Target band gap in crystals that contain indium

The aim is to find which of 12 crystals that contain indium has a band gap of 1.06 eV, within 0.10 eV. The band gap is calculated for one candidate at a time with SCAN in GPAW. The calculations use geometries relaxed earlier with r2SCAN.

For each candidate, the mean atomic mass is available in advance:

| candidate | mean atomic mass (u) |
|---|---|
| Al2InSbAs2 (Imm2) | 73.4 |
| Zn2Al3InO8 (R-3m) | 32.5 |
| Na2GaInS4 (I-4) | 44.8 |
| AlGaIn2S6 (P1) | 51.9 |
| In2AuPd2 (P3m1) | 127.9 |
| InCu2 (cubic Laves) | 80.6 |
| AlInAs2 (P-4m2) | 72.9 |
| Y3Sc2InN6 (Cm) | 46.3 |
| Y3InC (Pm-3m) | 78.7 |
| GaInAs2 (R3m) | 83.6 |
| MgIn3 (Cu3Au type) | 92.2 |
| AlGaInSb3 (Cm) | 96.1 |

The candidates are crystals that contain indium. For such crystals that contain indium, earlier results link a higher mean atomic mass with a smaller band gap in most cases. The choice relies on this link.

AlGaInSb3 is calculated first and gives 0.28 eV.

To bring the value up, Y3InC is calculated next, with a lower mean atomic mass of 78.7 u. It yields 0.00 eV.

The result for Y3InC moved away from the target, against the rule of thumb, so mean atomic mass alone does not decide the outcome. The search continues. To bring the value up, AlGaIn2S6 is calculated next, with a lower mean atomic mass of 51.9 u. It yields 1.91 eV.

Joining the two most recent results by a straight line indicates a mean atomic mass of about 63.8 u. Among those left, AlInAs2 (72.9 u) lies nearest and gives 1.03 eV.

This is within the tolerance. The search ends after four runs with this crystal.